Target distance to the site's neighbours for Si3N4 (P6_3/m): search over share of N replaced by O

The share of N replaced by O is sought at which Si3N4 (P6_3/m) has a distance to the site's neighbours of 1.740 Å, to within 0.005 Å. The distance to the site's neighbours is calculated with MACE-MPA-0 using MACE 0.3.16. Runs can be performed at 0, 3.12, 6.25 and 12.5 %, and at no other setting.

Run 1 is made at 3.12 % and gives 1.817 Å. The value is too high. One run does not indicate the direction, so a second run follows at 6.25 %, giving 1.818 Å. The last change moved away from the target. The next run is therefore made at 0 %, in the opposite direction, and gives 1.740 Å. This meets the target within the tolerance. In total, three runs were needed.

The following table summarizes every run described in the text, in the sequence in which it was performed.

| share replaced (%) | mean distance to neighbours (Å) |
|---|---|
| 3.12 | 1.817 |
| 6.25 | 1.818 |
| 0 | 1.740 |